Finding the thickness of a film with (100) faces at which GaSb (I-4m2) reaches a target work function

Which thickness of a film with (100) faces gives GaSb (I-4m2) a work function of 4.541 eV? We accept results within 0.006 eV. The calculations use Quantum ESPRESSO with vdW-DF3-opt2. Before these calculations, all structures had been relaxed with r2SCAN. Only a fixed set of settings can be used. These are 5.5, 8.2, 10.9 and 13.6 Å.

The first run, at 10.9 Å, gives 4.654 eV. This is too high. One run does not show which way to go, so we try 13.6 Å. It gives 4.545 eV. It is within the tolerance. So two runs were enough to reach the target.